The task is to find, among 8 crystals that contain carbon, one with a maximum atomic spin moment of 2.22 μB within 0.06 μB. Each candidate is calculated in turn with PW91 in FLEUR. The crystal structures were relaxed beforehand with another method, PBE.

Known densities of states near the Fermi level of the candidates, from earlier calculations, are listed below.

| candidate | DOS within 0.2 eV of the Fermi level (states/eV per atom) |
|---|---|
| Mn3ZnC (Pm-3m) | 0.6 |
| Mn3InC (Pm-3m) | 1.1 |
| Ti2CrCN2 (P-3m1) | 0.3 |
| Mn3SnC (Pm-3m) | 0.8 |
| Cd2Co6CN (P4/mmm) | 1.0 |
| Mn3AlC (Pm-3m) | 0.8 |
| Mn6Cd2CN (P4/mmm) | 0.7 |
| CrInCN (P4/mmm) | 0.5 |

Earlier results for crystals that contain carbon show that those with a higher density of states near the Fermi level mostly have a smaller maximum atomic spin moment. This guides the choice of the next candidate.

The search begins with Cd2Co6CN, which gives 1.11 μB. Since the value is too low, the search moves to a lower density of states near the Fermi level. The choice is Mn3ZnC (0.6 states/eV per atom), which gives 2.21 μB. This is the crystal that was looked for, so the search ends here.